Target: surface energy of CoP (Pnma) equal to 1.790 J/m², within 0.003 J/m². The thickness of a film with (001) faces needed is found from PBEsol calculations in VASP 6.6.1. Runs are possible only at the following settings: 5.5, 8.2, 10.9 and 13.7 Å.

A first run at 5.5 Å gives 1.919 J/m². 10.9 Å was chosen next, because the first run, made at one end of the range, had given a value that was too high and left settings on only one side. It gave 1.788 J/m². This meets the target of 1.790 J/m² within the tolerance. No further runs were made.